**Looking through crystals of space group R3m for a given minimum direct gap**

I used AM05 in SIESTA 5.4.2 to find which of 13 crystals of space group R3m reaches a minimum direct gap of 4.05 eV. The tolerance was 0.10 eV, and each run covered one candidate. Earlier calculations give the volume per atom of each candidate. Here they are:

```
candidate    volume per atom (Å³)
GeSn3O8                    27.279
CuAsSe2                    24.379
Mg3ZnTe3Se                 30.614
Mg3Cd4Se5S2                26.931
ScInCdO4                   13.869
Si6GeSn                    22.242
Al2O3                       9.172
ZnBeS2                     16.888
ZnCd3Te3Se                 31.096
MgPbSeS                    23.498
PbTiO3                     12.380
CdPbSeS                    24.321
Cd2SeS                     27.128
```

The choice was guided by earlier results for crystals of space group R3m. In those, a larger volume per atom mostly came with a smaller minimum direct gap.

The search began with ScInCdO4. That gives 1.30 eV.

This falls short. Al2O3 has a smaller volume per atom, 9.172 Å³, so I tried it next. It gives 4.06 eV.

That matches the target of 4.05 eV. The search ends with this crystal, after two runs.